Which of the 11 crystals that contain nitrogen has an elastic constant C33 of 99.6 GPa, to within 20.0 GPa? Calculations with PET-OMat-S in UPET answer this, taking one candidate at a time.

Earlier calculations give the following values of volume per atom for the candidates.

| candidate | structure | volume per atom (Å³) |
|---|---|---|
| Sc3Al4GaN8 | R-3m | 9.8 |
| TiCoN2 | P3m1 | 9.9 |
| Nb5C2N3 | P-6m2 | 11.4 |
| Ti3Si3N8 | R3 | 11.3 |
| HfNbCN | I4_1md | 11.7 |
| TiNbCr2N2 | P4mm | 10.9 |
| WMo3N4 | P-3m1 | 10.1 |
| TaVCN | P3m1 | 10.1 |
| CdGeSbN | P3m1 | 22.9 |
| Al2Ga2SbN3 | P3m1 | 14.9 |
| CeHfN2 | P4/mmm | 13.8 |

For crystals that contain nitrogen, earlier results indicate that the elastic constant C33 is mostly lower where the volume per atom is larger. The search uses this as a guide.

1. Run 1: TiCoN2, 384.5 GPa.
2. The value is above the target, which calls for a larger volume per atom. Al2Ga2SbN3, at 14.9 Å³, gives 173.6 GPa.
3. Too high. Next: CdGeSbN, with a larger volume per atom (22.9 Å³). Result: 107.0 GPa.

This is the crystal sought. The search is complete after three runs.